Search over strain along [010] under uniaxial stress for Ga7InAs3P5 (Cm). Target volume per atom: 22.807 Å³ ± 0.020 Å³. Method PBE, program VASP. The grid of settings is fixed at -1, 0, +1 and +2 %, so every run has to use one of these.

The first calculation, at 0 %, returns 22.565 Å³.
Current result: too low. Because stretching a crystal usually gives it more volume, +1 % is the setting to try next. The run gives 22.691 Å³.
Straight-line estimate: +1.9 %. Next run at +2 %, the nearest available, returns 22.814 Å³.
This is within tolerance of the target, so the search ends.